Searching crystals that contain hafnium for a wanted linear thermal expansion coefficient at 300 K

Which of these 10 crystals that contain hafnium has a linear thermal expansion coefficient at 300 K of 8.73 ×10⁻⁶/K, within 0.20 ×10⁻⁶/K? I calculated the linear thermal expansion coefficient at 300 K one candidate at a time with PET-OMAD-S in UPET.

From earlier calculations, the formation energy of each candidate is already known:

```
candidate	structure	formation energy (eV/atom)
Hf2Ge	I4/mcm	-0.72
YHf2B6	R-3m	-0.90
ZrHf3N4	Pm-3m	-1.95
Hf4CN3	Pm-3m	-1.76
Zr2HfN3	I4/mmm	-1.97
Zr2HfB6	R-3m	-1.07
MgHf2B6	R-3m	-0.73
HfPtSi	Pnma	-1.17
HfAl3B8	P6/mmm	-0.25
HfInPd2	Heusler	-0.72
```

Past results on crystals that contain hafnium point one way. A higher formation energy usually comes with a larger linear thermal expansion coefficient at 300 K, and that helps decide what to try.

1. Starting with Hf4CN3, the calculated linear thermal expansion coefficient at 300 K is 6.14 ×10⁻⁶/K.
2. Too low. Going to a higher formation energy, I picked HfPtSi (−1.17 eV/atom), which gives 8.64 ×10⁻⁶/K.

This result fits, so this crystal is the answer and the search ends.